**HfSi2N4 (R3m): biaxial strain in the (11-20) plane required for a target volume per atom**

Runs with GFN1-xTB in tblite are used to locate the biaxial strain in the (11-20) plane at which the volume per atom of HfSi2N4 (R3m) equals 9.88 Å³, within 0.02 Å³. Only the following settings are open for runs: -3, -2, -1 and 0 %.

Run 1, at 0 %, gives 10.11 Å³. The value is too high. Stretching a crystal usually gives it more volume, so the search moves to −1 %, which gives 9.99 Å³. From a linear estimate through the last two points, the target lies at about −1.9 %. The nearest setting available is −2 %, which gives 9.88 Å³. That meets the target 9.88 Å³ within tolerance. Search stopped after three runs.